This section shows how to search a set of 12 crystals of four elements for a maximum zone-centre phonon frequency without LO shift of 255 cm⁻¹, within 20 cm⁻¹. The maximum zone-centre phonon frequency without LO shift of each candidate is calculated in turn with LDA in VASP 6.6.1.

For each candidate, the bulk modulus is known from earlier calculations and is shown below.

| candidate | bulk modulus (GPa) |
|---|---|
| Hf2AgIrSn2 (R3m) | 141.73 |
| Sc2ZnSe2S2 (Cmm2) | 36.97 |
| Mg2SiGeN4 (Pc) | 177.19 |
| YInAg2S4 (I-4) | 67.28 |
| MgHf2ZnO6 (R3) | 178.61 |
| CrWMo2N4 (P-3m1) | 406.37 |
| AlGaIn2Sb4 (P-4m2) | 51.16 |
| Mg2CdHg2S5 (I-4m2) | 64.49 |
| NaAlSeS (R3m) | 35.96 |
| Li2TaNbN4 (C2/m) | 156.56 |
| MgZrInIr (F-43m) | 151.49 |
| Li3AlGa2O6 (C2/m) | 149.62 |

To choose among the candidates, we can draw on earlier results for crystals of four elements. In these, crystals with a higher bulk modulus mostly have a higher maximum zone-centre phonon frequency without LO shift.

We begin with Hf2AgIrSn2. Its maximum zone-centre phonon frequency without LO shift comes out as 192 cm⁻¹.

The result falls short of the target. Following the rule of thumb, we move to a higher bulk modulus and calculate MgHf2ZnO6, whose bulk modulus is 178.61 GPa. The result is 680 cm⁻¹.

Assuming a straight line through the two most recent points, the target should correspond to a bulk modulus of about 146.49 GPa. We therefore calculate Li3AlGa2O6, whose bulk modulus of 149.62 GPa is closest, and obtain 678 cm⁻¹.

After three runs, the search can be brought to a close. The results so far, read together with the guiding rule, place the bulk modulus of the wanted crystal between 141.73 GPa and 149.62 GPa. None of the candidates not yet tried lies in this interval. The nearest value obtained was that of Hf2AgIrSn2, at 192 cm⁻¹.